**Dependence of the effective hole mass of NaCNO (R3m) on pressure**

At which pressure does NaCNO (R3m) attain an effective hole mass of 1.96 mₑ, within 0.02 mₑ? The question was addressed by a series of PBEsol calculations in VASP 6.6.1. Only the settings 0, 2.5, 5, 7.5 and 10 GPa can be used for the runs.

At 0 GPa, the first calculation yielded 2.44 mₑ. A value that was too high was obtained with the first run, which used an extreme setting. Settings on one side only are left to be tried. 2.5 GPa was run next and yielded 2.19 mₑ.

A linear estimate from the last two results places the target near 4.8 GPa. The closest available setting is 5 GPa, which gave 2.03 mₑ. The step was too small. A run further along, at 7.5 GPa, resulted in 1.91 mₑ. No setting meets the target. The target of 1.96 mₑ lies between the results for the neighbouring settings 5 GPa and 7.5 GPa, but neither is within the tolerance. The closest result, 1.91 mₑ, was obtained with 7.5 GPa. Linear interpolation between the two results reaches the target at about 6.5 GPa.

All runs described above are listed in the following table in the order in which they were carried out.

```
pressure (GPa)  hole mass (mₑ)
0                         2.44
2.5                       2.19
5                         2.03
7.5                       1.91
```